Which of 12 indium-doped crystals has a change in volume per atom of 1.84 %, within 0.10 %? I calculate the change in volume per atom one candidate at a time with PET-OMat-S in UPET.

Known distances to the site's neighbours from earlier calculations, one per candidate:

| candidate | crystal structure | defect | mean distance to neighbours (Å) |
|---|---|---|---|
| Mg2SiSnN4 | I-4 | In-doped, +3% biaxial strain in the (001) plane, cell of 32 atoms | 2.137 |
| GaAlAs2 | P-4m2 | In-doped, cell of 32 atoms | 2.636 |
| MgZn2CdS4 | R3m | In-doped, cell of 32 atoms | 2.541 |
| TiAlCo4 | F-43m | In-doped, cell of 24 atoms | 2.837 |
| Si3Ge12Sn | Pm | In-doped, cell of 32 atoms | 2.658 |
| GaAlP2 | R3m | In-doped, cell of 28 atoms | 2.582 |
| BaBBiS4 | P-1 | In-doped, cell of 42 atoms | 2.468 |
| CdSnPb4Te6 | P-3m1 | In-doped, cell of 36 atoms | 3.217 |
| Ge2Sn | P3m1 | In-doped, cell of 24 atoms | 2.636 |
| Ga2CdGeN4 | I-4 | In-doped, +1.5% biaxial strain in the (001) plane, cell of 32 atoms | 2.166 |
| MgZnAl4O8 | Cm | In-doped, cell of 28 atoms | 2.196 |
| AlFe3 | Fm-3m | In-doped, cell of 32 atoms | 2.580 |

Within indium-doped crystals, earlier results link a larger distance to the site's neighbours to a smaller change in volume per atom in most cases. I let this steer the search.

1. The search begins with In-doped BaBBiS4, with a change in volume per atom of 2.71 %.
2. The result is above the target. Next is In-doped Si3Ge12Sn, whose distance to the site's neighbours is larger at 2.658 Å. It gives 1.37 %.
3. From a straight line through the two latest results, the target lies near a distance to the site's neighbours of 2.591 Å. In-doped GaAlP2, with 2.582 Å, is closest and gives 1.67 %.
4. A linear estimate places the target at about 2.539 Å in distance to the site's neighbours. Among the remaining crystals, In-doped MgZn2CdS4 (2.541 Å) is nearest. Its result is 1.75 %.

The result is close enough to 1.84 %. I take this crystal as the answer.